Locating a wanted net spin moment per atom among films that contain iron

For 12 films that contain iron I look for a net spin moment per atom of 1.09 μB, allowing 0.07 μB. The net spin moment per atom is calculated in VASP with PBEsol, one candidate after another.

For each candidate, the table gives its density of states near the Fermi level from earlier calculations.

```
candidate        crystal structure                     film  DOS within 0.2 eV of the Fermi level (states/eV per atom)
FeNi2Pd(100)                I4/mmm                    3.6 Å                                                      1.192
FeMo(010)                     Cmme                    4.2 Å                                                      1.098
CrAl2FeGe2(001)              P-4m2                   23.0 Å                                                      0.537
Fe3Co(110)                  P4/mmm                    4.0 Å                                                      1.014
FeNi2Pt2(10-11)               R-3m                    6.9 Å                                                      1.458
Fe5Co3Ru2(110)                   –  10 Å, Ru at the surface                                                      1.066
AlGaFe3(10-11)                R-3m                    8.3 Å                                                      0.847
FeNi2Pt(110)                  Pmmm                    6.3 Å                                                      1.025
FeBiI(100)                  Pmn2_1                    3.7 Å                                                      0.980
Al5FeCu4(010)                 C2/m                    6.0 Å                                                      0.540
Fe2Ni3PdB3(010)                  –   8 Å, Pd at the surface                                                      0.699
Fe2Ni(010)                    Immm                    5.1 Å                                                      1.182
```

I choose candidates with the help of earlier results for films that contain iron: in these, the density of states near the Fermi level and the net spin moment per atom mostly rise together, so a higher density of states near the Fermi level points to a larger net spin moment per atom.

I start with FeNi2Pd(100) and obtain 1.20 μB.

That is too high, so I turn to a crystal with a lower density of states near the Fermi level: Fe2Ni(010), whose density of states near the Fermi level is 1.182 states/eV per atom. It gives 2.09 μB.

The result for Fe2Ni(010) moved away from the target, against the rule of thumb, so density of states near the Fermi level is not all that counts. I continue the search. Since the result lies above the target, I choose a candidate with a lower density of states near the Fermi level. It is AlGaFe3(10-11) (0.847 states/eV per atom), and the result is 1.06 μB.

This is the crystal I was looking for.